**On the choice of biaxial strain in the (0001) plane for a specified band gap in GaBP2 (R3m)**

This section determines, by calculation with PBE in Quantum ESPRESSO 7.5, the biaxial strain in the (0001) plane that gives GaBP2 (R3m) a band gap of 0.591 eV to within 0.020 eV. At settings other than -1.6, -0.8, 0, +0.8 and +1.6 %, no runs could be done.

Starting at 0 %, one obtains 0.487 eV.

This value is too low. Since a single run does not indicate in which direction to proceed, a second run is made at −1.6 %. It gives 0.246 eV.

Drawing a straight line through the two most recent results gives an estimate of about +0.69 %. At the nearest available setting, +0.8 %, the value is 0.588 eV.

The deviation from the target is now within the tolerance, and the search is concluded.